# CoPtRuSi6 (Imm2): choice of biaxial strain in the (100) plane for a target volume per atom

For CoPtRuSi6 (Imm2), the biaxial strain in the (100) plane is varied until the volume per atom comes within 0.02 Å³ of 14.50 Å³. All runs use PBE in Quantum ESPRESSO 7.5. The choice of setting is limited to -0.75, 0, +0.75 and +1.5 %.

The search starts at +1.5 %. The result there is 14.75 Å³. So far the result is too high. Since stretching a crystal usually gives it more volume, the search moves to +0.75 %. The value there is 14.62 Å³. The next setting comes from a straight line through the last two runs, which gives about +0.06 %. The nearest available choice is 0 %. The run there gives 14.50 Å³. This is within the tolerance of the target. The search ends.